In this part I wanted to find out which of 12 crystals of space group Cmcm has an effective hole mass of 0.49 mₑ, within 0.04 mₑ. I calculated the effective hole mass for one candidate at a time with r2SCAN in GPAW. I started from earlier calculations of the minimum direct gap, which I collected for all candidates in this table:

```
candidate  minimum direct gap (eV)
TlCu2Br3                     2.192
CsCu2I3                      2.622
KAuSe                        2.488
ZrAl2O5                      5.466
NaBr                         4.518
MgTi2O5                      3.302
CsAuSe                       2.308
AgBr                         2.088
TlBr                         2.493
SnS                          1.042
CsYHgSe3                     1.909
NaBBr4                       4.876
```

My choice was guided by a trend in earlier results for crystals of space group Cmcm: those with a larger minimum direct gap mostly also have a larger effective hole mass. I began the search with NaBr and obtained 1.36 mₑ. To bring the result down, I went to TlBr, which has a smaller minimum direct gap (2.493 eV). Its result was 0.47 mₑ. That meets the target of 0.49 mₑ within the tolerance, so this is the crystal I wanted, found after two runs.